## Matching a required ionisation energy within a set of films with (001) faces that contain oxygen

This search looked for a crystal among 8 films with (001) faces that contain oxygen whose ionisation energy was 8.1 eV to within 0.1 eV. Each candidate was calculated separately with TPSS in VASP. All structures used here had been relaxed beforehand with r2SCAN. The following values of band gap, one per candidate, came from earlier calculations.

```
candidate    crystal structure    film  band gap (eV)
HfO2(001)               rutile   8.0 Å           3.46
TaNO(001)               P2_1/c   7.7 Å           2.05
CsReO4(001)           I4_1/amd   7.3 Å           4.46
SiO2(001)             P4_12_12   7.1 Å           3.95
NaSbO2(001)               C2/c   6.6 Å           1.76
BeO(001)              P4_2/mnm   5.4 Å           5.58
HfSnO4(001)             P2_1/m  13.6 Å           2.39
SrZrO3(001)               Pnma   8.6 Å           3.69
```

The choice was guided by earlier results for films with (001) faces that contain oxygen: in most of them, a larger band gap came with a higher ionisation energy.

1. The first calculation, for HfSnO4(001), gave 6.6 eV.
2. Since the last result fell short of the target, SiO2(001) was tried next, as its band gap of 3.95 eV was larger. It gave 8.1 eV.

This crystal was accepted as the one sought, which ended the search.